Screening films with (10-10) faces that contain nitrogen for a chosen value of electron affinity

We search 8 films with (10-10) faces that contain nitrogen for an electron affinity of 1.65 eV, within 0.10 eV, calculating one candidate at a time with PBE0@PBE in GPAW. The calculations use crystal structures that had already been relaxed with another method, PBEsol. For reference, the table lists the band gap of each candidate, taken from earlier calculations.

<table>
<tr><th>candidate</th><th>crystal structure</th><th>film</th><th>band gap (eV)</th></tr>
<tr><td>Ga2InN3(10-10)</td><td>–</td><td>8 Å, In at the surface</td><td>1.93</td></tr>
<tr><td>InN(10-10)</td><td>–</td><td>12 Å, In at the surface</td><td>1.23</td></tr>
<tr><td>GaN(10-10)</td><td>wurtzite</td><td>5.5 Å</td><td>3.82</td></tr>
<tr><td>GaIn3N4(10-10)</td><td>–</td><td>12 Å, Ga at the surface</td><td>1.47</td></tr>
<tr><td>AlGa2N3(10-10)</td><td>–</td><td>8 Å, Al at the surface</td><td>3.74</td></tr>
<tr><td>Ga2BN3(10-10)</td><td>–</td><td>8 Å, B at the surface</td><td>4.03</td></tr>
<tr><td>BN(10-10)</td><td>–</td><td>9 Å, B at the surface</td><td>5.95</td></tr>
<tr><td>AlN(10-10)</td><td>wurtzite</td><td>10.8 Å</td><td>4.66</td></tr>
</table>

Among films with (10-10) faces that contain nitrogen, a larger band gap has mostly gone together with a smaller electron affinity in earlier results. This trend, which we apply only within films with (10-10) faces that contain nitrogen, guides our choice. For the first candidate, AlGa2N3(10-10), the calculation gives 2.97 eV. The result is too high, so we pick AlN(10-10), which has a larger band gap of 4.66 eV. Its calculation gives 2.31 eV. A linear estimate based on the last two results gives a band gap of about 5.58 eV, and BN(10-10), with 5.95 eV, is closest among the remaining candidates. Its result is 1.64 eV. This crystal satisfies the target of 1.65 eV, which ends the search.